Using SevenNet-l3i5 in SevenNet, we compute the volume per atom of 9 crystals of space group C2/c one by one until a candidate reaches 32.0 Å³ within 0.4 Å³. For every candidate, the mean atomic mass is already known and appears in the table below.

```
candidate  mean atomic mass (u)
MgGeO3                       29
CaSi2O5                      22
CaPb2O5                      67
CaSn2O5                      45
GdNbO4                       52
CaGe2O5                      33
Sc3InN4                      38
Na3Bi2                       97
YTaS4                        66
```

Earlier results for crystals of space group C2/c show that those with a higher mean atomic mass mostly have a larger volume per atom, and this guides the choice of candidates.

We start with CaSn2O5 and obtain a volume per atom of 14.6 Å³.

The value falls short of the target. We therefore choose Na3Bi2, whose mean atomic mass is higher at 97 u, and obtain 31.7 Å³.

The value matches the target of 32.0 Å³ within the tolerance, so this crystal ends the search after two runs.